### Controlling the lattice thermal conductivity at 300 K of MgS (rock salt) through the pressure

A search was made for the pressure at which the lattice thermal conductivity at 300 K of MgS (rock salt) equals 17 W/(m K) to within 2 W/(m K), using PET-MAD-S 1.6 as implemented in UPET. Only the settings 0, 5, 10 and 15 GPa can be examined, as the runs are restricted to these values.

Starting at 5 GPa, the calculation gives 31 W/(m K). The value is too high, but the direction of the required change is not yet known. A calculation at 10 GPa gives 45 W/(m K). A linear estimate based on the two most recent runs places the target near 0.0 GPa, so the next calculation is made at 0 GPa, the closest available setting. It yields 18 W/(m K). This lies within the tolerance, and the search ended there.